This section describes how I searched for the shear strain between [001] and [110] at which the minimum direct gap of Si3N4 (Fd-3m) equals 2.629 eV within 0.060 eV, with calculations at the AM05 level in SIESTA. Only 0, +1.8, +3.6 and +5.4 % can be used as settings.

A first run at 0 % results in 3.240 eV. First run: an extreme setting, and the value is too high. There is nothing further out in that direction, so the search moves the other way. +1.8 % gives 3.010 eV.

Drawing a straight line through the two most recent results puts the target at roughly +4.8 %. The nearest setting I can use is +5.4 %. It gives 2.455 eV. A linear estimate from the last two points gives about +4.3 %, so I chose the nearest available setting, +3.6 %. This yields 2.745 eV. The neighbouring settings +3.6 % and +5.4 % give results on either side of the target of 2.629 eV, and no setting between them is available. Neither result lies within the tolerance. The closest is +3.6 %, with 2.745 eV, and a straight line through both results meets the target near +4.3 %.